Finding the number of layers that gives GaS (R3m) a chosen minimum direct gap

The aim is to find the number of layers at which GaS (R3m) has a minimum direct gap of 1.88 eV, within 0.05 eV. The runs were made with LDA in SIESTA. All structures used here had first been relaxed with PBE+D3(BJ). For this question the available settings are 1, 2, 3 and 4 layers. No other values can be computed.

The first run, at 1 layer, gives 2.73 eV. The search began at the edge of the available settings, where the result came out too high. This leaves one direction open, and the run with 2 layers gives 2.14 eV. The value moved toward the target without reaching it. Going further, to 3 layers, gives 1.88 eV. Since this falls within the tolerance, the search is complete after three runs.